Finding a crystal with a wanted effective hole mass among crystals that contain indium

Here we look for a crystal with an effective hole mass of 0.89 mₑ, within 0.05 mₑ, among 12 crystals that contain indium. One candidate at a time is calculated with PBE using SIESTA. These calculations start from structures that had already been relaxed with PBEsol. Earlier calculations give the band gap of each candidate, listed in the table below.

| candidate | structure | band gap (eV) |
|---|---|---|
| YGaIn2N4 | I-4 | 1.15 |
| Zn2In2CdO6 | R3m | 0.33 |
| AlGaIn2As4 | Pmm2 | 0.45 |
| YSc4InN6 | C2/m | 0.76 |
| InAlN2 | P-6m2 | 0.92 |
| Sc6Al3InN10 | Pm | 0.72 |
| Al2GaInSbAs3 | P2_1 | 0.77 |
| Al2GaInSbAs3 | P1 | 0.75 |
| AlGaInP3 | P3m1 | 1.25 |
| Y4Sc3InN8 | P2/m | 0.37 |
| ScInO3 | R32 | 2.93 |
| Sc2Al2InN5 | C2/m | 1.76 |

Earlier results for crystals that contain indium show that those with a larger band gap mostly have a larger effective hole mass. We can use this to guide the choice.

We begin with AlGaIn2As4. Its calculated effective hole mass is 0.08 mₑ. Because the result is too low, we choose AlGaInP3, whose band gap of 1.25 eV is larger. Its result is 0.25 mₑ. That falls short, so the next candidate is Sc2Al2InN5, with a larger band gap of 1.76 eV. Its result is 0.59 mₑ. This is too low, so a crystal with a larger band gap is taken next: ScInO3, with 2.93 eV. It gives 1.41 mₑ. After four runs, it is time to take stock. The rule behind the search, together with the results we have, places the wanted band gap between 1.76 eV and 2.93 eV. No candidate that is still untried lies in that range. Of everything computed, Sc2Al2InN5 came nearest, at 0.59 mₑ.